The search covers 10 crystals that contain zinc, with a target maximum zone-centre phonon frequency without LO shift of 304.79 cm⁻¹ and a tolerance of 6.00 cm⁻¹. Calculations are made with PET-OMAD-S in UPET, one candidate at a time. Known values of the mean atomic mass for all candidates are as follows.

| candidate | mean atomic mass (u) |
|---|---|
| Zn4Te2SeS (R3m) | 78.47 |
| Zn3In2Pt3 (Pmm2) | 126.38 |
| ZnBe5 (P6/mmm) | 18.41 |
| Zn2Cd (P6/mmm) | 81.06 |
| Zn3Hg3Se5S (P3m1) | 102.07 |
| Mg2ZnPbTe4 (Cm) | 103.95 |
| Zn2Hg2Sb2BrCl (P3m1) | 111.35 |
| ZnPbSeS (P3m1) | 95.90 |
| SrZnPdSi2 (I-4m2) | 63.12 |
| La2ZnSi (Amm2) | 92.82 |

Earlier results for crystals that contain zinc show that those with a higher mean atomic mass mostly have a lower maximum zone-centre phonon frequency without LO shift. This is used to guide the choice of candidates.

1. The search starts with ZnPbSeS, for which 296.33 cm⁻¹ is obtained.
2. The result is too low. La2ZnSi, whose mean atomic mass is lower at 92.82 u, follows and gives 234.15 cm⁻¹.
3. The result for La2ZnSi moved away from the target, against the rule of thumb, so the mean atomic mass is not all that counts. The search is continued. Since the value is too low, Zn4Te2SeS is calculated next for its lower mean atomic mass of 78.47 u. The result is 299.77 cm⁻¹.

This matches 304.79 cm⁻¹ within the tolerance, so the search is concluded with this crystal.